### Transverse speed of sound among crystals that contain arsenic

Target: transverse speed of sound of 1.94 km/s, tolerance 0.06 km/s, among 13 crystals that contain arsenic. Transverse speed of sound is computed per candidate, using PBE in GPAW.

Earlier calculations supply mean nearest-neighbour distance for all candidates, listed below.

| candidate | structure | mean nearest-neighbour distance (Å) |
|---|---|---|
| GaAs | rock salt | 2.6991 |
| GaAl3As4 | P-43m | 2.4849 |
| Al2GaSb2As | P3m1 | 2.5894 |
| ZrCoAs | half-Heusler | 2.5274 |
| Al4As3P | Pm | 2.4445 |
| In3AsP2 | P3m1 | 2.5899 |
| AlIn2SbAs2 | I-4m2 | 2.6307 |
| K2Ca2AsP | P4mm | 3.0378 |
| Al4SbAsP2 | P-42m | 2.4585 |
| K4ZnAsP | R3m | 2.8877 |
| Sr2AsH | P4/mmm | 2.7287 |
| Al3As2P | Imm2 | 2.4213 |
| TiAs | NiAs type | 2.6109 |

Earlier results on crystals that contain arsenic show a trend: where mean nearest-neighbour distance is larger, transverse speed of sound is mostly lower. Candidates are chosen with this in mind.

1. Starting with Al4As3P, the transverse speed of sound comes out as 3.41 km/s.
2. This is too high, so a crystal with a larger mean nearest-neighbour distance comes next: K4ZnAsP, whose mean nearest-neighbour distance is 2.8877 Å. It gives 1.93 km/s.

That matches the target of 1.94 km/s, so this crystal is the answer. Search closed after two runs.